Among 11 silicon-doped crystals, one is to be found whose maximum gap near the Fermi level equals 2.527 eV within a tolerance of 0.080 eV. The candidates are calculated one after another, with PBEsol in VASP. Earlier calculations give the distance to the site's neighbours of the candidates, which is tabulated below.

| candidate | crystal structure | defect | mean distance to neighbours (Å) |
|---|---|---|---|
| Zn3AlGaO6 | R3m | Si-doped, cell of 44 atoms | 1.737 |
| BPO4 | I-4 | Si-doped, cell of 48 atoms | 1.689 |
| GaBAs2 | R3m | Si-doped, cell of 28 atoms | 2.336 |
| AlInB4N6 | Cm | Si-doped, cell of 36 atoms | 1.760 |
| Al5GaN6 | P31m | Si-doped, cell of 36 atoms | 2.257 |
| AlGa3P4 | Pmm2 | Si-doped, cell of 32 atoms | 2.276 |
| P3N5 | Imm2 | Si-doped, cell of 32 atoms | 1.703 |
| GeSnO4 | Cmmm | Si-doped, cell of 24 atoms | 1.837 |
| Al7Sb3As2P2 | R3m | Si-doped, cell of 42 atoms | 2.440 |
| MnNiO3 | R-3 | Si-doped, cell of 40 atoms | 1.828 |
| Al3InAs4 | P-43m | Si-doped, cell of 32 atoms | 2.461 |

Earlier results for silicon-doped crystals show a tendency for a larger distance to the site's neighbours to go with a smaller maximum gap near the Fermi level, and this tendency guides the search. For Si-doped BPO4, taken first, the maximum gap near the Fermi level comes out as 6.541 eV. A value above the target calls for a crystal with a larger distance to the site's neighbours. The choice falls on Si-doped Al7Sb3As2P2 (2.440 Å), which yields 0.587 eV. A straight-line estimate gives a distance to the site's neighbours of approximately 2.195 Å for the target. Of the candidates left, Si-doped Al5GaN6 lies nearest, at 2.257 Å, and a value of 1.381 eV is found. A value below the target calls for a crystal with a smaller distance to the site's neighbours. The choice falls on Si-doped GeSnO4 (1.837 Å), which yields 1.161 eV. For Si-doped GeSnO4, the value departs from the target instead of approaching it, which shows that the distance to the site's neighbours is not the only factor. The search goes on. As the result is too low, Si-doped P3N5 is taken next, its distance to the site's neighbours of 1.703 Å being smaller. The calculation gives 2.530 eV. This crystal is therefore the one sought, and the search is ended.